This record follows a search for the pressure that brings the lattice parameter c of MnCuB8 (C2/m) to 7.208 Å, within 0.003 Å. All runs used PET-OMat-S in UPET. Calculations are available only at the following settings: 0, 1.5, 3 and 6 GPa.

At 0 GPa, the first run gives 7.277 Å.

We know that pressure usually shortens the lattice parameters. With the value too high, the next run uses 1.5 GPa and gives 7.259 Å.

Drawing a straight line through the last two results, we expect the target at about 5.8 GPa. The run at 6 GPa, the nearest setting we can use, gives 7.209 Å.

The result lies within the tolerance, and no further runs are needed.